This memo reports a search for the biaxial strain in the (001) plane at which Al5Ni2Ru3 (P2/m) has a volume per atom of 12.802 Å³, to within 0.020 Å³. All runs use PBEsol in Quantum ESPRESSO 7.5. Only the following settings can be checked: -0.75, 0, +0.75 and +1.5 %.

Starting at 0 % yields 12.642 Å³. So far the value is too low, and stretching a crystal usually gives it more volume. On that basis +1.5 % is next. Outcome: 12.879 Å³. The next setting comes from a straight line through the last two runs, which hits the target at roughly +1.01 %. Nearest available is +0.75 %, with 12.760 Å³. For the neighbouring settings +0.75 % and +1.5 %, the results sit on either side of 12.802 Å³, but neither lies within tolerance. The search closes here without a match. Nearest is +0.75 % at 12.760 Å³, and linear interpolation suggests about +1.01 %.